Matching a required band gap within crystals of space group R3

Among 12 crystals of space group R3, a crystal with a band gap of 4.249 eV (tolerance 0.200 eV) is sought. Candidates are calculated one after the other with r2SCAN using the unnamed code. The calculations were performed on structures previously relaxed at the PBE level. Each candidate is listed with its mean atomic mass, which is known beforehand.

| candidate | mean atomic mass (u) |
|---|---|
| YGa3O6 | 39.4 |
| Li7TaO6 | 23.3 |
| LaFe2RuO6 | 44.8 |
| Pd4SiGe3 | 84.0 |
| Hf3Ge3N8 | 61.8 |
| MgZnSiGeO6 | 28.6 |
| Mg2TiSiO6 | 22.1 |
| Li7SbO6 | 19.0 |
| Al3GaO6 | 24.7 |
| Mg2ZrHfS6 | 51.1 |
| YGaIn2O6 | 48.4 |
| FeCo3Si3Ge | 48.7 |

Earlier results for crystals of space group R3 show that a higher mean atomic mass mostly goes with a smaller band gap. This is used to guide the choice of candidates.

1. Starting with Mg2TiSiO6, the result is 3.821 eV.
2. As the value lies below the target, Li7SbO6 is selected, having a lower mean atomic mass of 19.0 u. It gives 4.152 eV.

This is the crystal that was sought, and the search ends after two runs.